The target is a volume per atom of 28.160 Å³ for InBr (Cmcm), with a tolerance of 0.060 Å³. The setting varied is the biaxial strain in the (010) plane. Each run uses LDA in CP2K 2026.2. Calculations could be carried out at -4.5, -3, -1.5 and 0 % and at no other settings.

Run one is at 0 %, with a result of 29.092 Å³. The result so far is too high. It is known that stretching a crystal usually gives it more volume. The next run therefore uses -1.5 %. It gives 28.608 Å³. The last two runs suggest, on a straight line, a setting of about -2.9 %. The closest available choice is -3 %, which gives 28.174 Å³. The result falls within the tolerance. In total, the search took three runs.